# Choosing one of the crystals of the NiAs type by its Debye temperature

My aim was to find a crystal among 10 crystals of the NiAs type with a Debye temperature of 304.67 K, allowing a deviation of 20.00 K. Each candidate was calculated separately with r2SCAN in the unnamed code.

Since the mean atomic mass was already available for all candidates, I collected it in this table.

```
candidate  mean atomic mass (u)
ScSe                         62
WN                           99
PtSb                        158
ScTe                         86
PtPb                        201
MoP                          63
AlAg                         67
MoN                          55
ScS                          39
PdPb                        157
```

I chose the next candidate based on earlier results for crystals of the NiAs type, where a higher mean atomic mass usually comes with a lower Debye temperature.

My first calculation was for ScSe, with a result of 390.85 K. Since the result was above the target, I moved to a higher mean atomic mass and tried ScTe (86 u), which gave 291.17 K. That meets the target of 304.67 K within the tolerance, so this is the crystal I wanted, found after two runs.